We look for a crystal with a Fermi velocity of 3.85 ×10⁵ m/s, within 0.20 ×10⁵ m/s, among 10 crystals of space group P-6m2, calculating one candidate after another with LDA in FLEUR MaX-R8.1. Each structure had first been relaxed with r2SCAN, a separate method from that used for the calculations themselves.

The candidates and their known values of mean atomic mass are these:

```
candidate  mean atomic mass (u)
MgCuO2                     30.0
Cr2SbTe                    88.3
Zn3Pt                      97.8
TiVC2                      30.7
TaVC2                      64.0
SnPb                      163.0
Au3Pt                     196.5
AgAu2Sn                   155.1
Pd3Pt                     128.6
AgPd2Sn                   109.9
```

Among crystals of space group P-6m2, a higher mean atomic mass has usually gone hand in hand with a higher Fermi velocity. That pattern steers the search.

First up is MgCuO2: its Fermi velocity comes out at 2.84 ×10⁵ m/s. The last result is too low. Going to a higher mean atomic mass means TaVC2, with 64.0 u, and its result is 3.83 ×10⁵ m/s. That settles it: this is the crystal that meets the target of 3.85 ×10⁵ m/s.